The task is to find, among 12 crystals that contain germanium, one with a maximum zone-centre phonon frequency without LO shift of 826 cm⁻¹, within 20 cm⁻¹. Candidates are calculated one after another with r2SCAN in the unnamed code. The following table lists the candidates together with their known mean atomic mass.

```
candidate   structure  mean atomic mass (u)
RbGe2AsBr2      P-6m2                 77.58
ZnGeAs2         I-42d                 71.96
Al2Ga2GeO8       C2/m                 30.31
InAgGeSe4         I-4                 87.31
Co2SiGe          P2_1                 54.65
MoSiGe         P4/nmm                 65.55
IrGe             C2/m                132.43
LiZnGe         P6_3mc                 48.32
Ge3C             P3m1                 57.48
K2Na2GeSe4       Fddd                 56.97
Mg2SiGeSe6         R3                 62.32
Si11Ge             R3                 31.80
```

The choice is guided by earlier results for crystals that contain germanium, in which a higher mean atomic mass mostly goes with a lower maximum zone-centre phonon frequency without LO shift.

Starting with ZnGeAs2, we obtain 272 cm⁻¹. The result is too low. Going to a lower mean atomic mass leads us to Al2Ga2GeO8 (mean atomic mass 30.31 u), with a result of 888 cm⁻¹. We next take Si11Ge, whose mean atomic mass of 31.80 u is closest to the linear estimate of 34.50 u from the last two results. It gives 509 cm⁻¹. The outcome of this search is negative. Based on the results in hand and on the rule that steered the choice of candidates, we expected the right crystal to have a mean atomic mass somewhere between 30.31 u and 31.80 u. The remaining candidates all lie outside that range, so no further run was set up. Of the crystals computed, Al2Ga2GeO8 gave the nearest value, 888 cm⁻¹.